Exercise: setting the volume per atom of NbN (WC type) by changing the biaxial strain in the (11-20) plane

Using revPBE in VASP, we search for the biaxial strain in the (11-20) plane at which the volume per atom of NbN (WC type) equals 10.88 Å³ within 0.03 Å³. In this exercise, calculations are limited to -2, -1, 0, +1 and +2 %.

The first run, at 0 %, gives 11.03 Å³.

We move to -1 %, since the value so far is too high and stretching a crystal usually gives it more volume. This run gives 10.88 Å³.

This is within the tolerance, so the search ends here.